Goal: find the shear strain between [0001] and [11-20] that brings the mean nearest-neighbour distance of Ti (hcp) to 2.830 Å, give or take 0.005 Å. Method: r2SCAN, code: GPAW. Runs are possible only at 0, +2.25, +4.5 and +6.75 %.

The first run, at +2.25 %, gives 2.845 Å. Above target. To learn which way the value moves, we run at 0 % as well and obtain 2.872 Å. A linear estimate from the last two runs points to about +3.5 %. We run at the closest available setting, +4.5 %, and get 2.819 Å. The search ends without a match. The target of 2.830 Å lies between the results for +2.25 % and +4.5 %, which are neighbouring settings, but neither result is within the tolerance. The closer one is +4.5 %, with 2.819 Å. A straight line between the two results reaches the target at about +3.5 %.